### Setting the thickness of a film with (001) faces to match a wanted electron affinity for SrS (rock salt)

Goal of this workflow: an electron affinity of 1.84 eV (within 0.01 eV) for SrS (rock salt), reached by adjusting the thickness of a film with (001) faces. Each run is an HSEsol calculation in VASP. Structure relaxation was done in an earlier step, using LDA. Calculations are possible at 8.9, 11.8, 14.8 and 17.7 Å, and at no other settings.

We start at 11.8 Å and get 1.93 eV. This is too high. To find out which way the value moves, we make a second run at 8.9 Å and get 1.83 eV. This is within the tolerance of the target, so the search stops here.